This search looks for the thickness of a film with (10-10) faces that gives GaAs (wurtzite) a minimum direct gap of 0.812 eV, within 0.050 eV. All runs use PBEsol in GPAW. Only a fixed set of settings is available for runs, namely 3.5, 6.9, 10.4 and 13.9 Å.

The first result, at 3.5 Å, is 1.893 eV. The first run already used the setting at one end of the range, and the result came out too high. That leaves only the settings on one side, so the next run uses 10.4 Å, which gives 0.986 eV. Going further in the same direction, the run at 13.9 Å gives 0.826 eV. The target of 0.812 eV is met within the tolerance, and the search ends here.